## KNaNiF4 (I4mm): finding the right biaxial strain in the (001) plane for a target band gap

What biaxial strain in the (001) plane puts the band gap of KNaNiF4 (I4mm) at 1.788 eV? Within 0.006 eV is good enough. We try settings one by one with PBE in VASP 6.6.1. Runs are possible at -1.5, -1, -0.5 and 0 %. That's the full list.

At -1 %, the result is 1.800 eV. That's our starting point.

The value is too high. To see which way it moves, we need a second run. At 0 % it's 1.738 eV.

The target is caught between -1 % and 0 %. We go to -0.5 %, between the two, and get 1.769 eV.

We cannot meet the target of 1.788 eV with any setting. The two neighbours -1 % and -0.5 % bracket it. Each one misses. The closer one is -1 %, at 1.800 eV. Straight-line interpolation gives about -0.81 %.